The search covers 10 crystals that contain arsenic. Bulk modulus is calculated successively with MACE-MPA-0+D3(BJ) in MACE until a value within 2.00 GPa of 66.79 GPa is found.

For each candidate, the mean nearest-neighbour distance from earlier calculations is listed below.

```
candidate      structure  mean nearest-neighbour distance (Å)
Al2Ga3InAs6         C222                               2.4723
LiAsBr4             C2/m                               2.6590
Al3AsP2               Cc                               2.3696
GaIn3Sb2As2        P-4m2                               2.6630
Ti4Co4Sb3As        P-43m                               2.4773
MgSiAs2O8           Amm2                               1.7380
AlGa4As5           I-4m2                               2.4535
Al4Ga2SbAs3P2         P1                               2.4007
Al3GaIn4As2P6         Pm                               2.4382
Mg2AsCl             P3m1                               2.5318
```

Trend used for selection, valid for crystals that contain arsenic: a larger mean nearest-neighbour distance usually goes with a lower bulk modulus, according to earlier results.

Ti4Co4Sb3As is calculated first. Result: 191.61 GPa. This is too high, so a crystal with a larger mean nearest-neighbour distance is next: LiAsBr4, with 2.6590 Å. It gives 15.80 GPa. Below target. A candidate with a smaller mean nearest-neighbour distance is taken: Mg2AsCl, mean nearest-neighbour distance = 2.5318 Å, giving 51.08 GPa. The search ended without a match. Based on the results so far and the rule that guided the search, the wanted crystal should have a mean nearest-neighbour distance between 2.4773 Å and 2.5318 Å. None of the untried candidates lies in that range. The closest result was that of Mg2AsCl, at 51.08 GPa.